**Pressure and the lattice parameter a of HfTiN2 (P4/mmm)**

The task is to find the pressure at which HfTiN2 (P4/mmm) has a lattice parameter a of 3.088 Å, to within 0.001 Å. Calculations with PBEsol, run in VASP 6.6.1, are used for this. Runs can be carried out at 0, 2, 4 and 6 GPa, and at no other setting.

A first calculation at 0 GPa gives 3.095 Å. The current value is too high, and pressure usually shortens the lattice parameters. Accordingly, 2 GPa is chosen next. It gives 3.088 Å. The result lies within the tolerance of the target value, and the search stops after two runs.